We set out to find which of 14 crystals that contain rhodium has a density of 4.462 g/cm³, within 0.200 g/cm³, calculating the density with PET-OMat-S in UPET for one candidate at a time. Below, each candidate appears with its mean atomic mass, which was available from the outset.

```
candidate   structure  mean atomic mass (u)
Cu4AgRh            Cm                    77
NbAlCuRh         P4mm                    72
AlNiCuRh         Pmm2                    63
MnRh2Si        I4/mmm                    72
CuRh2          I4/mmm                    90
TiAl2Rh        Pmc2_1                    51
CoRhRu2         P-6m2                    91
Cu4Ag3Rh         Pmm2                    85
TaNbRhRu5        Pmm2                   110
FeCuRh2F12        P-1                    35
MnAlNiRh         Pmmm                    61
FeNiRh2         P-6m2                    80
Al4Pt3Rh           R3                   100
BaRh2B2        I4/mmm                    73
```

Within crystals that contain rhodium, earlier results show the mean atomic mass and the density rising together for the most part, with a higher mean atomic mass mostly meaning a higher density, and this informed the order of the search.

For NbAlCuRh, the first candidate, the density turned out to be 8.218 g/cm³.

This is too high, so we turned next to a crystal with a lower mean atomic mass, namely FeCuRh2F12, whose mean atomic mass is 35 u. It gave 4.541 g/cm³.

That matches the target of 4.462 g/cm³, and the search was complete.